Runs with PBEsol in VASP are used to find the biaxial strain in the (11-20) plane at which Al2AsP (R3m) has a volume per atom of 22.01 Å³, to within 0.05 Å³. Calculations are available only at the following settings: 0, +0.75, +1.5 and +2.25 %.

The first run, at 0 %, gives 21.66 Å³. The next run uses +1.5 % and gives 22.11 Å³. This choice follows from the value so far being too low, since stretching a crystal usually gives it more volume.

The results at 0 % and +1.5 % lie on either side of the target. A run at +0.75 %, between them, gives 21.88 Å³. Neither +0.75 % nor +1.5 %, which are neighbouring settings, gives a result within the tolerance, although the target of 22.01 Å³ lies between their values. The better of the pair is +1.5 %, giving 22.11 Å³. Interpolating linearly, the target would be met at about +1.17 %.